The search concerns Al2GaP3 (P3m1): which strain along [0001] under uniaxial stress gives a transverse strain of -0.295 %, within 0.030 %? It is carried out with r2SCAN in VASP 6.6.1. The available settings are limited to -1.6, -0.8, +0.8 and +1.6 %.

A first run at +0.8 % gives -0.153 %.

The value so far is too high. Since a crystal that is stretched in one direction usually shrinks across it, +1.6 % was run next. It gave -0.300 %.

At +1.6 %, -0.300 % is obtained, which meets the target of -0.295 %. This took two runs in all.

By interpolation, the exact target of -0.295 % corresponds to about +1.573 %.